## Selection of a crystal with a target minimum direct gap from crystals that contain arsenic

From a set of 8 crystals that contain arsenic, a crystal with a minimum direct gap of 1.51 eV, allowing a deviation of 0.05 eV, is to be found. Each candidate is calculated individually in VASP at the SCAN level. These calculations were performed on structures that had already been relaxed at the PBEsol level.

Before the search, the mean atomic mass of each candidate is already available, as shown in the following table.

```json
[
  {"candidate": "Al5In2As7", "structure": "I-4m2", "mean atomic mass (u)": 63.5},
  {"candidate": "KAsO2", "structure": "Pbcm", "mean atomic mass (u)": 36.5},
  {"candidate": "AlGaSbAs", "structure": "Pmm2", "mean atomic mass (u)": 73.3},
  {"candidate": "Al2AsP", "structure": "Cc", "mean atomic mass (u)": 40.0},
  {"candidate": "PbAsO3", "structure": "Fm-3m", "mean atomic mass (u)": 66.0},
  {"candidate": "AlInSbAs", "structure": "Pmm2", "mean atomic mass (u)": 84.6},
  {"candidate": "Al2GaIn2As5", "structure": "Cm", "mean atomic mass (u)": 72.8},
  {"candidate": "Al2Ga3Sb4As", "structure": "Cm", "mean atomic mass (u)": 82.5}
]
```

Among crystals that contain arsenic, earlier results show that the minimum direct gap is mostly smaller where the mean atomic mass is higher. The candidates are chosen with this in mind. A first calculation is made for AlGaSbAs, yielding 0.50 eV. A lower mean atomic mass is sought in the next candidate because the last result lies below the target. This leads to PbAsO3, with 66.0 u, which gives 1.31 eV. Drawing a straight line through the last two points, the target should sit near a mean atomic mass of 64.2 u. Al5In2As7 is nearest among those left, with 63.5 u, and comes out at 1.49 eV. The target is met by Al5In2As7, with a value of 1.49 eV. The search required three runs.